Out of 11 crystals that contain iridium, we want the one with a maximum atomic spin moment of 1.87 μB, within 0.20 μB. Calculations use PBE+U in VASP and treat one candidate at a time. From earlier calculations we have the following values of volume per atom for the candidates.

<table>
<tr><th>candidate</th><th>volume per atom (Å³)</th></tr>
<tr><td>Gd4IrSn (F-43m)</td><td>27.8</td></tr>
<tr><td>Sr3MnIrO6 (R-3c)</td><td>14.2</td></tr>
<tr><td>EuIn2IrSn2 (Cmcm)</td><td>24.7</td></tr>
<tr><td>Sr3NiIrO6 (R-3c)</td><td>13.9</td></tr>
<tr><td>CoIrPb3O6 (R-3c)</td><td>14.9</td></tr>
<tr><td>Ca2NiIrO6 (P2_1/c)</td><td>11.7</td></tr>
<tr><td>GdIr4Sn12 (Im-3)</td><td>25.1</td></tr>
<tr><td>EuIn2Ir4Si4 (I-42m)</td><td>18.5</td></tr>
<tr><td>CrIr3O6 (Cmmm)</td><td>11.7</td></tr>
<tr><td>Ba3CrIr2O9 (P6_3/mmc)</td><td>13.8</td></tr>
<tr><td>Gd3Ir6Si2Ge (P6_3/mmc)</td><td>17.5</td></tr>
</table>

In earlier work on crystals that contain iridium, crystals with a larger volume per atom mostly had a larger maximum atomic spin moment. We rely on this trend, within crystals that contain iridium, to pick the next candidate.

The first candidate is EuIn2IrSn2, and its maximum atomic spin moment comes out as 6.74 μB. That is too high, so the next candidate has a smaller volume per atom: Ca2NiIrO6, with 11.7 Å³. It gives 1.76 μB. That makes it the crystal we set out to find.